The target is a transverse strain of 0.673 % for Mg2SeS (P-4m2), within 0.070 %, and the setting to be found is the strain along [001] under uniaxial stress. All runs use PBEsol in VASP. The available settings are limited to -1.6, -0.8, +0.8 and +1.6 %, and no runs are possible between or beyond them.

A first run at -0.8 % gives 0.336 %.

So far the result is too low. It is known that a crystal that is stretched in one direction usually shrinks across it, and this points to -1.6 % as the next setting. That run gives 0.675 %.

This is within the tolerance, so the search ends here after two runs.